### Workflow record: maximum zone-centre phonon frequency without LO shift of WSeS (Pm) controlled by biaxial strain in the (001) plane

The question was which biaxial strain in the (001) plane gave WSeS (Pm) a maximum zone-centre phonon frequency without LO shift of 429.1 cm⁻¹, within 0.7 cm⁻¹. It was answered with calculations using PBE+D3(BJ) in the unnamed code. Calculations could be carried out only at -3.6, -2.4, -1.2 and 0 %.

The first run, at 0 %, gave 418.8 cm⁻¹.

The first run sat at one end of the range of settings and fell short of the target. With settings left on one side only, −2.4 % was chosen next. It gave 428.8 cm⁻¹. The tolerance was met at this point, and the search ended.